**Finding the biaxial strain in its plane at which PtSe2 (single layer) has the film height we want**

The goal is a film height of 2.713 Å for PtSe2 (single layer), within 0.005 Å. We look for the biaxial strain in its plane that gives it. The runs use GFN1-xTB in tblite. Nothing between the listed points is computed. The available settings are -0.75, 0, +0.75 and +1.5 %.

The search begins at -0.75 %, which gives 2.747 Å.

With the extreme setting yielding an excessive value in the first run, the remaining candidates all lie on a single side. The subsequent calculation at 0 % returns 2.712 Å.

This is close enough to 2.713 Å. We are done, after two runs.